The aim is to find the biaxial strain in the (11-20) plane at which CrTe (NiAs type) has a maximum atomic spin moment of 3.24 μB, within 0.02 μB. The runs use PBE in FLEUR MaX-R8.1. Before the calculations, all structures were relaxed with PBEsol. Runs can be made at -2.4, -1.2, 0, +1.2 and +2.4 % only.

The first run is made at -1.2 %. The result is 3.14 μB.

This falls short of the target. A second run is needed to find the direction. At 0 %, the value is 3.23 μB. This is close enough to the target. The search took two runs in all.